### In-plane stress of WSe2 (P6_3/mmc) as a function of biaxial strain in the (0001) plane

The question is at which biaxial strain in the (0001) plane the in-plane stress of WSe2 (P6_3/mmc) reaches 1.99 GPa, within 0.40 GPa. We answer it with rev-vdW-DF2 calculations in CP2K 2026.2. For this question, the choice is limited to -2, -1, +1 and +2 %, since those are the only settings at which runs are possible.

Run 1 is at -1 % and yields -2.30 GPa. The current value is too low, and more stretching needs more tensile stress. This points to +2 % as the next setting. The run gives 4.13 GPa.

Fitting a straight line to the last two runs gives about +1.0 %. The nearest available setting, +1 %, yields 2.13 GPa. This is acceptably close to the target of 1.99 GPa, so the search is complete.

The runs described above are listed here in the order in which they were carried out.

| strain (%) | in-plane stress (GPa) |
|---|---|
| -1 | -2.30 |
| 2 | 4.13 |
| 1 | 2.13 |